**Looking among films with (10-11) faces that contain aluminium for a given surface energy**

To find a crystal with a surface energy of 0.697 J/m², within 0.030 J/m², among 11 films with (10-11) faces that contain aluminium, we calculate the surface energy of the candidates one by one, with EAM in LAMMPS 22 Jul 2025. The following table lists the mean nearest-neighbour distance for each candidate, taken from earlier calculations.

```
candidate	crystal structure	film	mean nearest-neighbour distance (Å)
Al(10-11)	P6_3/mmc	7.8 Å	2.7943
Al4Ag(10-11)	R-3m	7.5 Å	2.7572
AlCu4(10-11)	R-3m	9.2 Å	2.5130
Al3Ni2(10-11)	R-3m	4.7 Å	2.4716
AlNi(10-11)	P6/mmm	4.8 Å	2.4342
AlCu(10-11)	R-3m	7.2 Å	2.4478
AlAu4(10-11)	R-3m	7.7 Å	2.7498
MgAl2(10-11)	P-3m1	7.6 Å	2.8761
Al4Ni(10-11)	R-3m	7.3 Å	2.6370
AlAg(10-11)	R-3m	10.2 Å	2.8042
AlAg4(10-11)	R-3m	10.0 Å	2.8025
```

Among films with (10-11) faces that contain aluminium, a larger mean nearest-neighbour distance has mostly gone with a lower surface energy in earlier results. We use this to decide which candidate to try.

Our first choice is Al4Ni(10-11). The result is 1.095 J/m². That is too high, so we turn to a crystal with a larger mean nearest-neighbour distance: MgAl2(10-11), whose mean nearest-neighbour distance is 2.8761 Å. It gives 0.705 J/m². This is the crystal we were looking for, and the search ends here.